Screening crystals that contain silicon for a given longitudinal speed of sound

This section searches 10 crystals that contain silicon for a longitudinal speed of sound of 6.87 km/s, with a tolerance of 0.10 km/s. The longitudinal speed of sound of each candidate is computed in turn with UPET 0.3.1 at the PET-OMAD-S level.

Known values of mean atomic mass for each candidate are given in the table.

```json
[
  {"candidate": "MoSi3C4 (P3m1)", "mean atomic mass (u)": 29},
  {"candidate": "TiTa2WSi4Ge4 (C222)", "mean atomic mass (u)": 83},
  {"candidate": "Pt6Si2Ge (Fmmm)", "mean atomic mass (u)": 144},
  {"candidate": "Ti4Al3Si (Cmmm)", "mean atomic mass (u)": 38},
  {"candidate": "La2Y2Si3 (P-6m2)", "mean atomic mass (u)": 77},
  {"candidate": "ZrTaVSi6 (P2)", "mean atomic mass (u)": 55},
  {"candidate": "Si4Ge5Pb (I-4m2)", "mean atomic mass (u)": 68},
  {"candidate": "MgCd7Si4 (P-43m)", "mean atomic mass (u)": 77},
  {"candidate": "VW4Si10 (I4/mmm)", "mean atomic mass (u)": 71},
  {"candidate": "Cu2HgSiTeSeS2 (Cm)", "mean atomic mass (u)": 78}
]
```

Earlier results for crystals that contain silicon show that those with a higher mean atomic mass mostly have a lower longitudinal speed of sound. This was used to guide the choice.

The first candidate is Pt6Si2Ge, with a longitudinal speed of sound of 4.23 km/s. Because the result is too low, TiTa2WSi4Ge4 is calculated next, as its mean atomic mass of 83 u is lower. It gives 5.77 km/s. From the last two results, a linear estimate gives roughly 39 u for the mean atomic mass. The candidate left that comes nearest is Ti4Al3Si (38 u). It gives 7.06 km/s. A straight line through the last two results puts the target at a mean atomic mass of about 45 u. Of the crystals left, ZrTaVSi6 comes nearest, at 55 u, and gives 6.92 km/s. This is the crystal being searched for, and the search ends after four runs.